## Searching crystals that contain calcium for a target formation energy

The question here is which of 11 crystals that contain calcium has a formation energy of −0.8416 eV/atom, to within 0.1000 eV/atom. We calculate the formation energy for one candidate at a time with r2SCAN in the unnamed code. The table below lists the volume per atom for each candidate, taken from earlier calculations.

<table>
<tr><th>candidate</th><th>volume per atom (Å³)</th></tr>
<tr><td>Ca2LiOsO6 (Fm-3m)</td><td>11.12</td></tr>
<tr><td>Ca3MgSe4 (Imm2)</td><td>30.02</td></tr>
<tr><td>CaMg2ZnCd2O6 (Cm)</td><td>14.07</td></tr>
<tr><td>SrCa2O3 (Immm)</td><td>15.81</td></tr>
<tr><td>CaF2 (Pnma)</td><td>12.27</td></tr>
<tr><td>Ca3LaSn2 (P-3m1)</td><td>30.92</td></tr>
<tr><td>CaCdBi4O12 (Pm)</td><td>14.25</td></tr>
<tr><td>Ca2GaOsO6 (Fm-3m)</td><td>11.51</td></tr>
<tr><td>CaSb2 (P2_1/m)</td><td>29.41</td></tr>
<tr><td>Ca3BiP (P-6m2)</td><td>36.47</td></tr>
<tr><td>CaMgSi2O6 (C2/c)</td><td>10.99</td></tr>
</table>

The choice is guided by earlier results for crystals that contain calcium, in which candidates with a larger volume per atom mostly have a higher formation energy.

1. Starting with SrCa2O3, the result is −2.9285 eV/atom.
2. The value falls short of the target, which points to a larger volume per atom. The next candidate is Ca3LaSn2, with 30.92 Å³, giving −0.7100 eV/atom.
3. The linear estimate from the last two results is a volume per atom of about 30.02 Å³. The closest remaining candidate is Ca3MgSe4, at 30.02 Å³, which gives −1.9589 eV/atom.

Outcome: no match. The volume per atom being sought should lie between 30.02 Å³ and 30.92 Å³, judging by the results and the rule behind the search, yet no untried candidate has a volume per atom in that interval. The best we managed was −0.7100 eV/atom, for Ca3LaSn2.